The study seeks the biaxial strain in the (0001) plane at which ZnSnO3 (R32) has a band gap of 1.07 eV, within 0.01 eV. We run PBE in VASP 6.6.1 to find it. Runs are available at -3.6, -2.4, -1.2 and 0 % and at no other setting.

Our first run uses 0 % and returns 0.98 eV.
The opening run at the edge of the range returns a value below the target. That leaves settings on one side only, and −1.2 % comes next, with a result of 1.03 eV.
A straight line through the last two runs reaches the target at about −2.2 %. The nearest available setting, −2.4 %, gives 1.07 eV.
The result lies within the tolerance, which ends the search after three runs.